The question here is which of 11 crystals with the Heusler structure has a density of 12.16 g/cm³, within 0.20 g/cm³. I calculated the density for one candidate at a time with PET-OMAD-S in UPET.

The search draws on the known mean atomic mass of each candidate, given in this table.

| candidate | mean atomic mass (u) |
|---|---|
| Ta2HgMo | 164.6 |
| LiAg2Sn | 85.3 |
| VAlFe2 | 47.4 |
| SrTlHg2 | 173.3 |
| TaGaNi2 | 92.0 |
| VInFe2 | 69.4 |
| VGaFe2 | 58.1 |
| YCu2Sn | 83.7 |
| LiAl2Pd | 41.8 |
| LiAlAu2 | 107.0 |
| TiZnAg2 | 82.2 |

For crystals with the Heusler structure, earlier results indicate that the density is mostly higher where the mean atomic mass is higher. I chose the candidates accordingly.

I began with Ta2HgMo, which gave 15.72 g/cm³. To bring the value down, I chose TaGaNi2, whose mean atomic mass is lower at 92.0 u. Its result was 11.87 g/cm³. A straight line through the last two results put the target at a mean atomic mass of about 97.5 u. Of the remaining candidates, LiAlAu2 came nearest (107.0 u) and gave 11.89 g/cm³. The results and the search rule place the wanted crystal at a mean atomic mass between 107.0 u and 164.6 u. Because no untried candidate lies in that range, the search ends here after three runs. Of the crystals computed, LiAlAu2 came nearest, at 11.89 g/cm³.